The task is to find the thickness of a film with (110) faces that brings the band gap of HgSe (zinc blende) to 0.20 eV, within 0.02 eV. Each run is a calculation with PBEsol in Quantum ESPRESSO. Only the settings 6.6, 8.8, 10.9 and 13.1 Å are available for the calculations.

We begin at 6.6 Å. The result is 0.63 eV. The first setting lies at the end of the range. Its value is too high. So the search continues on the one side that is left, with 8.8 Å. This gives 0.51 eV.

The last step went the right way, but not far enough. We continue to 10.9 Å. This gives 0.26 eV. We keep going in the same direction, to 13.1 Å. The value there is 0.20 eV. The value matches the target within the tolerance. The search is complete after four runs.